The target is a minimum direct gap of 2.25 eV for Ca4SbPO (I4mm), to within 0.01 eV. The setting varied is biaxial strain in the (001) plane, and each run uses HSE06@PBE in GPAW. All structures were first relaxed with PBEsol. Runs exist for -0.8, 0, +0.8 and +1.6 % only.

The first run, at 0 %, gives 2.19 eV. The result falls short of the target. To find the direction, a second run follows at -0.8 % and yields 2.16 eV.

A straight line through the last two runs reaches the target at about +1.60 %. The nearest available setting is +1.6 %, which gives 2.24 eV. Here the result is close enough to 2.25 eV to fall within the tolerance, which ends the search.

All runs are collected in the following table, in the order carried out.

| strain (%) | minimum direct gap (eV) |
|---|---|
| 0 | 2.19 |
| -0.8 | 2.16 |
| 1.6 | 2.24 |